Shear strain between [001] and [100] required for a given mean nearest-neighbour distance of SiGe9 (I-4m2)

The question is which shear strain between [001] and [100] brings the mean nearest-neighbour distance of SiGe9 (I-4m2) to 2.424 Å, within 0.001 Å. It is answered by PBEsol calculations carried out with Quantum ESPRESSO. Runs are available at 0, +1.2, +2.4 and +3.6 % and at no intermediate or further settings.

The first calculation is done at +1.2 % and gives 2.434 Å. The value is above the target, and the direction of change is not yet known, so a second run is done at 0 %, giving 2.440 Å. A linear estimate from the last two results gives about +3.2 %. The closest setting that can be used is +3.6 %, and it gives 2.424 Å. This is sufficiently close to the target of 2.424 Å, so the search ends after three runs.